# Finding the pressure at which AlBAs2 (P-4m2) has the required maximum zone-centre phonon frequency without LO shift

PBEsol calculations in Quantum ESPRESSO are used to find at which pressure the maximum zone-centre phonon frequency without LO shift of AlBAs2 (P-4m2) equals 617.6 cm⁻¹, within 2.0 cm⁻¹. The accessible settings are limited to 0, 2, 4 and 6 GPa, and no intermediate values can be run.

The first run, at 0 GPa, gives 606.1 cm⁻¹. Because the opening run used the extreme setting and fell short of the target, the remaining options all lie on one side of it. Next in line is 2 GPa, with a result of 617.4 cm⁻¹. This meets the target of 617.6 cm⁻¹ within the tolerance, and no further runs are needed after two runs.